# Selecting from films with (110) faces by electron affinity

Aim of this series: pick out, from 13 films with (110) faces, a crystal with an electron affinity of 3.668 eV within 0.100 eV, calculating one candidate at a time with PBE in GPAW 26.7.0. The table below records the band gap of the candidates, taken from earlier calculations.

```
candidate      crystal structure    film  band gap (eV)
NaAlAsI(110)                Fmmm  14.7 Å          0.593
NaGe2N3(110)              Cmc2_1  10.1 Å          1.903
NaBr(110)              rock salt  10.6 Å          3.570
HfSiO4(110)             I4_1/amd  11.7 Å          4.497
Ba2Te3(110)               I4_1md   4.7 Å          1.234
K2IBr(110)                P4/mmm  11.9 Å          3.295
CdGeAs2(110)               I-42d   6.4 Å          0.469
CdS(110)             zinc blende  12.5 Å          1.476
SrS(110)               rock salt   8.5 Å          2.218
Cd3Se2S(110)              Cmc2_1   8.5 Å          1.597
Li2S(110)           antifluorite   8.1 Å          3.573
Pb3SeS2(110)              I4/mmm   9.1 Å          0.836
CsKSnCl6(110)              F-43m   3.7 Å          2.993
```

Among films with (110) faces, a larger band gap had mostly gone with a smaller electron affinity in earlier results. The search was steered by this.

The search began with Ba2Te3(110). Result: 3.042 eV. Result too low. Moved to a smaller band gap with CdGeAs2(110) (0.469 eV): 4.609 eV. A linear estimate gave a band gap of about 0.928 eV for the target. Among the remaining crystals, Pb3SeS2(110) (0.836 eV) came nearest. It gave 3.649 eV. With 3.649 eV, Pb3SeS2(110) was close enough to 3.668 eV. The search ended after three runs.